This section seeks the pressure at which Cu2O (Pn-3m) attains a mean nearest-neighbour distance of 1.805 Å, to within 0.002 Å, using PBEsol as implemented in Quantum ESPRESSO 7.5. Calculations are available only at 0, 3, 6 and 9 GPa, so the answer can be given only in terms of these settings.

A first calculation at 0 GPa gives a value of 1.828 Å. The present value is too high. Given that pressure usually brings the atoms closer together, the appropriate step is towards 3 GPa, and the run at that setting returned 1.816 Å. From a straight line through the last two results, the target should be reached at about 5.8 GPa, and the run at the nearest available setting, 6 GPa, yields 1.805 Å. No further calculation is required, as this result already lies within the tolerance.

For reference, the table that follows lists every run discussed so far, arranged in the sequence in which it was performed.

```
pressure (GPa)  mean nearest-neighbour distance (Å)
0                                             1.828
3                                             1.816
6                                             1.805
```